LDA calculations in SIESTA are used to find, among 13 crystals of space group P-3m1 that contain tellurium, one with a density of 8.37 g/cm³. A result within 0.20 g/cm³ counts as a match. Candidates are calculated one by one. The mean atomic mass of each candidate is already known and listed below.

| candidate | mean atomic mass (u) |
|---|---|
| LiSbTe2 | 95.97 |
| Mg2In2Te2S3 | 69.96 |
| MgCdTe2 | 97.98 |
| Ge3Te2Se | 92.01 |
| Ti3TaTe8 | 112.11 |
| Pb3Te2Se | 159.30 |
| Sn3Te2Se | 115.05 |
| Ga2Ge2Te5 | 102.52 |
| In2Te3 | 122.49 |
| Mg2Sc2Te2S3 | 54.43 |
| GaTlTeSe | 120.17 |
| Al2Te3 | 87.35 |
| PtSnTe4 | 137.36 |

Earlier data on crystals of space group P-3m1 that contain tellurium link the mean atomic mass to the density. A higher mean atomic mass there mostly means a higher density. This directs the search.

The first candidate is Mg2Sc2Te2S3. Its density comes out at 3.66 g/cm³. Below the target. The search turns to Pb3Te2Se, whose mean atomic mass is 159.30 u, a higher value. Its result is 8.45 g/cm³. That is close enough to 8.37 g/cm³. This crystal is the one looked for.